Screening crystals of space group I-42m for a target volume per atom

Among 9 crystals of space group I-42m, I am looking for one with a volume per atom of 21.20 Å³, within 0.50 Å³. I calculate the volume per atom one candidate at a time with PBE in the unnamed plane-wave code. Here is the mean atomic mass of every candidate, known in advance.

```
candidate,mean atomic mass (u)
ZrHf2SnS8,68.62
ZrHf3In6Au6,156.09
ZrHf2SnSe8,99.89
SrCaSn2O6,46.11
Cu2HgSnSe4,95.28
ZrHf2SnO8,57.91
In4Sb3As,112.44
Zr3HfS8,59.05
MnCu2SnS4,53.62
```

For crystals of space group I-42m, the volume per atom is mostly larger where the mean atomic mass is higher, according to earlier results. This guided my choice. The first candidate is Cu2HgSnSe4, with a volume per atom of 25.56 Å³. Above target, so the next candidate is ZrHf2SnS8, with a lower mean atomic mass of 68.62 u. It gives 21.02 Å³. This is the crystal I was looking for, so the search ends after two runs.